The question was at which share of Ag replaced by Cu the mean nearest-neighbour distance of BaAg2O2 (I4_1/amd) reached 2.024 Å, within 0.009 Å. It was answered with PBEsol calculations in Quantum ESPRESSO. Runs were available for 0, 25, 50, 75 and 100 %, and only for these.

The search began at 100 %, which gave 1.978 Å.

With the first run at the end of the range and its value too low, only one direction was left to search. The run at 50 % followed and returned 2.019 Å.

The result lay within the tolerance of the target, so no further runs were made.